## Controlling the density of CO2 (Cmce) through the pressure

The question addressed here was at which pressure the density of CO2 (Cmce) would equal 1.87 g/cm³ to within 0.01 g/cm³. It was answered with r2SCAN+rVV10 calculations in VASP. The grid of settings comprised 0, 0.5, 1 and 2 GPa only.

Starting at 0.5 GPa, we obtained 1.92 g/cm³. The value obtained so far was too high. Since pressure raises the density, the next run used 0 GPa, which gave 1.85 g/cm³. The search ended without a suitable setting. The results for the neighbouring settings 0 GPa and 0.5 GPa bracketed the target of 1.87 g/cm³, yet both lay outside the tolerance. Of the two, 0 GPa came closest, giving 1.85 g/cm³, and a straight line between them reached the target at roughly 0.14 GPa.